## Matching of a target mean nearest-neighbour distance within a set of crystals with the zinc-blende structure that contain sulfur

A mean nearest-neighbour distance of 2.795 Å, within 0.030 Å, is sought among 8 crystals with the zinc-blende structure that contain sulfur. For this purpose, the candidates are calculated individually with VASP at the rev-vdW-DF2 level.

The mean atomic mass of each candidate is already known and is listed in the following table.

```
candidate  mean atomic mass (u)
BeS                        20.5
PbS                       119.6
SnS                        75.4
GeS                        52.3
CuS                        47.8
ZnS                        48.7
AsS                        53.5
HS                         16.5
```

The choice of the next candidate was guided by earlier results for crystals with the zinc-blende structure that contain sulfur, according to which the mean nearest-neighbour distance mostly rises with the mean atomic mass. Starting with AsS, a value of 2.567 Å is obtained. Since the value is too low, the search moves to a higher mean atomic mass. For SnS, with 75.4 u, 2.805 Å is obtained. This crystal is thus the one sought, and no further candidates were calculated. In total, two runs were made.